**Choosing from crystals of space group Pmn2_1 on the basis of formation energy**

Which of 13 crystals of space group Pmn2_1 has a formation energy of -0.6164 eV/atom, within 0.0700 eV/atom? The formation energy is calculated for one candidate at a time with SevenNet-0+D3(BJ) in SevenNet. The table below lists the mean nearest-neighbour distance for each candidate, taken from earlier calculations.

```
candidate,mean nearest-neighbour distance (Å)
Sb4Se5S,2.69
MgZnTe2,2.68
FeTeSe,2.41
SnO,2.15
Al2PCl,2.24
ZrGeO4,1.96
GeSnO4,1.95
MgZnSe2,2.48
Bi2S2ICl,2.77
AlAuSe2,2.44
GePbO4,1.98
MgZnO2,1.98
PbO,2.26
```

Among crystals of space group Pmn2_1, a larger mean nearest-neighbour distance has mostly gone with a higher formation energy in earlier results, and the choice is guided by this.

The search begins with PbO, which gives -1.1626 eV/atom. The value lies below the target, so MgZnSe2, whose mean nearest-neighbour distance of 2.48 Å is larger, is calculated next, giving -0.9455 eV/atom. With the result below the target, MgZnTe2 follows, having a mean nearest-neighbour distance of 2.68 Å, which is larger. Its result is -0.6013 eV/atom. This crystal meets the target within the tolerance and is the one sought, found after three runs.